At which thickness of a film with (110) faces does the surface energy of MoSiGe (I4mm) reach 1.908 J/m², within 0.004 J/m²? Calculations with PBE in PySCF 2.15.1 answer this. At settings other than 4.6, 7, 9.3 and 11.6 Å, no runs can be done.

A first calculation at 7 Å returns 1.893 J/m².

That is too low, and one run does not show which way to go, so a second run follows at 11.6 Å. It gives 1.930 J/m².

Bracketed by 7 Å and 11.6 Å, the target calls for a run at 9.3 Å, which gives 1.908 J/m².

This falls within the tolerance, so the search for 1.908 J/m² ends with three runs.